I searched 11 crystals of space group P4/mmm for one with a maximum zone-centre phonon frequency without LO shift of 298.5 cm⁻¹, allowing 10.0 cm⁻¹ either way. The maximum zone-centre phonon frequency without LO shift of each candidate came from a separate LDA calculation in CP2K.

The table below gives the mean atomic mass of each candidate, which was known in advance.

```
candidate  mean atomic mass (u)
YScAs2                       71
YScN2                        40
NiAg3                        96
LaSc2S4I                     60
RbZn4As3                     71
GaInSbN                      80
LaTi2CuO6                    39
TiGa                         59
Al2SbAs                      63
Al2TeS                       53
AlSb                         74
```

Earlier results for crystals of space group P4/mmm show that those with a higher mean atomic mass mostly have a lower maximum zone-centre phonon frequency without LO shift. That gives a sensible way to choose which candidate to try.

I started with RbZn4As3, which gives 234.0 cm⁻¹. This is less than the target, which points toward a lower mean atomic mass. Al2SbAs, with 63 u, gives 272.7 cm⁻¹. A linear estimate from the last two runs gives a mean atomic mass of roughly 58 u. The nearest crystal still available is TiGa (59 u), with a result of 280.6 cm⁻¹. Drawing a straight line through the last two points, the target should lie near a mean atomic mass of 50 u. The closest remaining candidate is Al2TeS at 53 u, which gives 295.9 cm⁻¹. That is close enough to 298.5 cm⁻¹, so the search stops with this crystal.